### Adjusting the biaxial strain in the (100) plane to reach a target density in Hf2SiGeO8 (I-4)

At which biaxial strain in the (100) plane does the density of Hf2SiGeO8 (I-4) reach 7.737 g/cm³? We allow a tolerance of 0.020 g/cm³ and find the answer with PBE calculations in VASP 6.6.1. To answer this, we work with a short list of settings: -2, -1, 0, +1 and +2 %. No other settings can be used for the runs.

We begin at -1 %. This first run gives 8.024 g/cm³. Let us use what we know from physics. The current value is too high, and stretching a crystal usually lowers its density. That points us toward 0 %, and the calculation gives 7.932 g/cm³. A straight line through the last two runs reaches the target at about +2.1 %. The nearest setting available is +2 %, and it gives 7.741 g/cm³. Because this is within the tolerance, the search is finished after three runs.